Candidates are drawn from 14 crystals that contain lead, and for each in turn the Debye temperature is calculated with MACE-MPA-0 in MACE. The aim is a value of 152.08 K, within 10.00 K.

Each candidate's mean atomic mass, known beforehand, is given in the table below.

```
candidate     structure  mean atomic mass (u)
Al8InPb3          P-3m1                    79
In3Ru2Pb           Pmma                   126
Ba2RuPbO6        P4/mmm                    68
Ba4Sn5PbO15      P4/mmm                    64
NaPb3        Cu3Au type                   161
Au4PbBi           F-43m                   201
InPb2N         P6_3/mmc                   136
SrHf2PbO6          Pmm2                    75
Ba3ZrPb2O9       P4/mmm                    71
NbPbAsO6           P312                    52
LaPb3        Cu3Au type                   190
Ba4SnPbO8          P2/m                    72
Ti4Pt4Sn3Pb       P-43m                   128
Ti5NiSiPbB           Pm                    60
```

For crystals that contain lead, earlier calculations indicate that the Debye temperature is mostly lower where the mean atomic mass is higher. The selection of candidates follows this trend.

1. The first calculation, for Ba4Sn5PbO15, yields 454.10 K.
2. With the result above the target, LaPb3 follows, having a mean atomic mass of 190 u, which is higher. Its result is 146.72 K.

With the target of 152.08 K met within the tolerance, the search ends here, after two runs, with this crystal.